For Al2Cd4AgIr (R3m) we search for the pressure that gives a density of states near the Fermi level of 0.355 states/eV per atom within 0.002 states/eV per atom. Each run is a PBEsol calculation in VASP 6.6.1. Calculations can be done at 0, 5, 10, 15 and 20 GPa, and at no other setting.

The first run, at 0 GPa, gives 0.370 states/eV per atom. With the first run at an end of the range and its value too high, there is just one side left to search. Next in line is 10 GPa, giving 0.355 states/eV per atom. The result lies within the tolerance, and we stop the search at this point.